We look for the strain along [0001] under uniaxial stress at which TiSiC2 (P6_3mc) has a volume per atom of 12.03 Å³, within 0.02 Å³, using PBE calculations in Quantum ESPRESSO. Calculations are available only at the following settings: -3, -1.5, 0, +1.5 and +3 %.

At -3 %, the result is 11.63 Å³. The value so far is too low. Since stretching a crystal usually gives it more volume, the next run moves to 0 %, which gives 11.82 Å³. The linear estimate from the last two runs is about +3.3 %. We take +3 %, the nearest setting available, and obtain 12.04 Å³. The search is complete, since the result now meets the target of 12.03 Å³ within the tolerance. It used three runs.